Finding the biaxial strain in the (11-20) plane that gives MgZnO2 (R-3m) a chosen strain normal to the plane

The biaxial strain in the (11-20) plane is varied until the strain normal to the plane of MgZnO2 (R-3m), calculated with PBEsol in VASP, lies within 0.100 % of −0.518 %. Calculations are available only at -1.5, -0.75, +0.75 and +1.5 %.

Starting at −1.5 %, the value is 1.073 %. The value so far is too high. Since a crystal that is stretched in a plane usually gets thinner across it, the next setting is −0.75 %, which gives 0.524 %.

The last two runs, joined by a straight line, point to about +0.67 %. At +0.75 %, the nearest available setting, the value is −0.490 %. The result is within the tolerance, and no further run is needed.

For reference, the runs are listed below in the order they were made.

| strain (%) | normal strain (%) |
|---|---|
| −1.5 | 1.073 |
| −0.75 | 0.524 |
| 0.75 | −0.490 |